At which pressure does the change in volume per atom of La4S3O3 (P2/m) reach -7.90 %, within 0.30 %? Calculations with PET-MAD-S 1.6 in UPET 0.3.1 answer this. Only the values 1.5, 3, 4.5 and 6 GPa can be sampled in the calculations.

The first run, at 1.5 GPa, gives -2.55 %. Run one used the outermost setting, and the value came out too high. The remaining settings are all on one side. The search moved to 3 GPa. This run gave -4.56 %. A linear estimate from the last two runs puts the target near 5.5 GPa. The closest setting is 6 GPa. It gives -7.86 %. This is within the tolerance of the target. The search ends here.